The task is to identify which of 12 crystals of three elements has an effective electron mass of 0.42 mₑ, within 0.03 mₑ. The effective electron mass is calculated with PBE in CP2K 2026.2, one candidate at a time. The crystal structures used in these calculations had previously been relaxed with PBEsol.

Values of the minimum direct gap from earlier calculations are listed below for all candidates.

```json
[
  {"candidate": "Sc2AlN3 (C2/m)", "minimum direct gap (eV)": 0.9},
  {"candidate": "LaAlO3 (cubic perovskite)", "minimum direct gap (eV)": 3.5},
  {"candidate": "La3ScO6 (P3m1)", "minimum direct gap (eV)": 3.5},
  {"candidate": "YTlO3 (R32)", "minimum direct gap (eV)": 1.4},
  {"candidate": "Zn2GeO3 (Imm2)", "minimum direct gap (eV)": 0.9},
  {"candidate": "MgSc2O4 (spinel)", "minimum direct gap (eV)": 3.9},
  {"candidate": "GaBP2 (P-4m2)", "minimum direct gap (eV)": 0.7},
  {"candidate": "NbGaO4 (Cmmm)", "minimum direct gap (eV)": 1.6},
  {"candidate": "ZnSeO3 (Pbca)", "minimum direct gap (eV)": 4.1},
  {"candidate": "LiBF4 (Cmcm)", "minimum direct gap (eV)": 8.7},
  {"candidate": "ScInO3 (R3c)", "minimum direct gap (eV)": 2.9},
  {"candidate": "Hf3SnO8 (P3m1)", "minimum direct gap (eV)": 4.0}
]
```

Among crystals of three elements, a larger minimum direct gap has in earlier results mostly gone with a larger effective electron mass, and the selection is guided accordingly. YTlO3 is calculated first. Its effective electron mass is 0.27 mₑ. Since the result is too low, the search moves to a larger minimum direct gap. The candidate ScInO3, whose minimum direct gap is 2.9 eV, gives 0.40 mₑ. Accordingly, this is the crystal sought, and the search is concluded.